This search looks for a band gap of 3.092 eV, within 0.100 eV, among 10 crystals of three elements, calculating one candidate at a time with LDA in GPAW 26.7.0. The crystal structures were relaxed beforehand with PBEsol.

The table lists the known mean atomic mass of each candidate.

<table>
<tr><th>candidate</th><th>mean atomic mass (u)</th></tr>
<tr><td>CdSO4 (Pmn2_1)</td><td>34.74</td></tr>
<tr><td>Ga4AsN3 (Amm2)</td><td>49.48</td></tr>
<tr><td>LiBO2 (P2_1/c)</td><td>12.44</td></tr>
<tr><td>HfTaC2 (P4/mmm)</td><td>95.87</td></tr>
<tr><td>Al3InO6 (R3)</td><td>29.18</td></tr>
<tr><td>NbSnC2 (P-4m2)</td><td>58.91</td></tr>
<tr><td>MnHgS2 (P3m1)</td><td>79.91</td></tr>
<tr><td>Y2Cd3Pb3 (P-6m2)</td><td>142.08</td></tr>
<tr><td>GaAgTe2 (I-42d)</td><td>108.20</td></tr>
<tr><td>Mg3Te2Se (P-3m1)</td><td>67.85</td></tr>
</table>

For crystals of three elements, earlier results show mean atomic mass and band gap mostly moving in opposite directions. A higher mean atomic mass therefore points to a smaller band gap.

1. The first candidate is Ga4AsN3, with a band gap of 0.000 eV.
2. Below the target. Next is Al3InO6, whose mean atomic mass is lower at 29.18 u, giving 3.624 eV.
3. Linear estimate: a mean atomic mass of about 32.16 u. Nearest remaining candidate: CdSO4, at 34.74 u, giving 3.149 eV.

After three runs, CdSO4 gives 3.149 eV, meeting the target.